Using PET-OMat-S in UPET, we go through 12 crystals that contain chromium one at a time, looking for a mean nearest-neighbour distance of 2.0207 Å within 0.0200 Å. The mean atomic mass is already known for every candidate, as listed below.

| candidate | structure | mean atomic mass (u) |
|---|---|---|
| Mn2CrSn | Heusler | 70.1 |
| KCrP2S7 | C2 | 34.3 |
| NbCr5C6 | Pmmm | 35.4 |
| CrAl3Cd2S8 | R-3m | 43.9 |
| V3Cr2N5 | C2/m | 32.7 |
| TiCrRu2N2 | P4mm | 55.0 |
| NbCrW2AsP | P4mm | 103.1 |
| CrCo10W | Cm | 68.8 |
| Sr2TiCrO6 | P4/mmm | 37.1 |
| LaCrO3 | R-3c | 47.8 |
| CrCuSe2 | R-3m | 68.4 |
| Cr2Si | P-3m1 | 44.0 |

Among crystals that contain chromium, a higher mean atomic mass mostly goes with a larger mean nearest-neighbour distance, according to earlier results. That helps us pick the next candidate. The first candidate is KCrP2S7, and its mean nearest-neighbour distance comes out as 2.2068 Å. Above the target, so we choose V3Cr2N5, whose mean atomic mass of 32.7 u is lower, and obtain 2.0312 Å. This crystal meets the target, and we stop after two runs.